For MnCoNi6 (P4/mmm), we seek the biaxial strain in the (001) plane that brings the density to 8.687 g/cm³, allowing a deviation of 0.010 g/cm³. The values come from SevenNet calculations with SevenNet-0. Calculations are available at -1.6, -0.8, 0, +0.8 and +1.6 % and at no other settings.

Starting at 0 % gives a value of 8.768 g/cm³. So far the result is too high. It is known that stretching a crystal usually lowers its density, and this points the search toward +1.6 %. The value there is 8.680 g/cm³. With this result inside the tolerance, the search stops here, having taken two runs.